Among crystals that contain niobium: which crystal has the formation energy we need

Here we search 12 crystals that contain niobium for a formation energy of -0.53 eV/atom. The tolerance is 0.10 eV/atom. We calculate one candidate after the other with PBE in VASP. We already know the mean nearest-neighbour distance of each candidate from earlier calculations:

```
candidate           mean nearest-neighbour distance (Å)
Hf2NbN2 (R3m)                                    2.2404
Nb6GaSb (Pm-3)                                   2.6941
Ta2Nb2AsP3 (Pm)                                  2.5480
Ti2NbRu4Mo (Pmmm)                                2.6586
NaLi3Nb4O12 (R3)                                 1.9593
BaSrHfNbO6 (F-43m)                               2.2204
Nb2AlCoS2 (Pm)                                   2.3463
Ba2LaNbO6 (P4/mmm)                               2.2885
TaNb3CN3 (R3m)                                   2.1956
TaNbP2 (Pmma)                                    2.5395
NbMo7N8 (P3m1)                                   2.1642
NbBrO2 (P4/mmm)                                  2.1199
```

Earlier results for crystals that contain niobium show that those with a larger mean nearest-neighbour distance mostly have a higher formation energy. We use this to guide the choice.

Our first calculation is for NbBrO2. It gives -2.03 eV/atom. That is too low. So next we pick a crystal with a larger mean nearest-neighbour distance: TaNbP2, at 2.5395 Å. It gives -0.58 eV/atom. TaNbP2 gives -0.58 eV/atom. That meets the target of -0.53 eV/atom. It took two runs.